### Search over biaxial strain in the (001) plane for a given minimum direct gap of Sc2AsPO8 (I-4m2)

For Sc2AsPO8 (I-4m2), we look for the biaxial strain in the (001) plane at which the minimum direct gap equals 4.196 eV within a tolerance of 0.007 eV. The answer is found by running PBE calculations in CP2K 2026.2 at several settings. The geometries come from an earlier relaxation with r2SCAN and were kept as they were for the present calculations. Because runs are possible only at -1.5, -0.75, 0, +0.75 and +1.5 %, any setting outside this list lies beyond what the data set can address.

The first run, at +0.75 %, gives 4.131 eV. This is too low, and a single run does not show which way to move, so a second run is made at 0 %, which gives 4.163 eV. According to a linear estimate based on the last two runs, the target is reached at about -0.77 %. The nearest available setting is -0.75 %, where the result is 4.196 eV. This is within the tolerance of the target, so the search ended here after three runs.